**Biaxial strain in its plane as a means of fixing the mean nearest-neighbour distance of Al2SeS (single layer)**

Target: a mean nearest-neighbour distance of 2.3901 Å ± 0.0020 Å for Al2SeS (single layer). Parameter varied: biaxial strain in its plane. Method: PBEsol, GPAW 26.7.0. The protocol allows calculations at -1.5, -0.75, 0, +0.75 and +1.5 % and at no intermediate or further settings.

Run 1, at +1.5 %, gives 2.3979 Å.

At this stage the result is too high, and stretching a crystal usually moves its atoms apart. Setting 0 % is therefore run next. It gives 2.3824 Å.

A straight line through the last two runs reaches the target at about +0.75 %. The nearest available setting is +0.75 %, which gives 2.3901 Å.

The result agrees with the target of 2.3901 Å to within the tolerance, so the search is complete after three runs.